# Search for a given band gap among crystals of two elements

The question addressed here is which of 15 crystals of two elements has a band gap of 3.82 eV, within 0.20 eV. The band gap is calculated for one candidate at a time with LAK in VASP 6.6.1. The crystal structures used in these calculations had previously been relaxed with PBEsol.

The following table lists the candidates together with their mean atomic mass, which is already known.

| candidate | structure | mean atomic mass (u) |
|---|---|---|
| InF3 | R-3c | 43.0 |
| BeRh | CsCl type | 56.0 |
| TiGa3 | I4/mmm | 64.3 |
| In2O3 | R3m | 55.5 |
| PtSn4 | P4/nbm | 134.0 |
| In2O3 | C2/m | 55.5 |
| CsBr | rock salt | 106.4 |
| SnS2 | Fd-3m | 60.9 |
| PbS | rock salt | 119.6 |
| V3Ir | Pm-3n | 86.3 |
| KH | rock salt | 20.1 |
| ZnTe | wurtzite | 96.5 |
| GaIn2 | Fmmm | 99.8 |
| TiO2 | P4_2/mnm | 26.6 |
| Ta3Nb | Fm-3m | 158.9 |

In crystals of two elements, a higher mean atomic mass has usually been associated with a smaller band gap. This observation, limited to crystals of two elements, guides the order in which candidates are examined.

The initial candidate, GaIn2, gives a value of 0.00 eV. This result is too low, so a crystal with a lower mean atomic mass is taken next: KH, whose mean atomic mass is 20.1 u. It gives 3.94 eV. Accordingly, this is the crystal sought, and no further candidates need to be examined.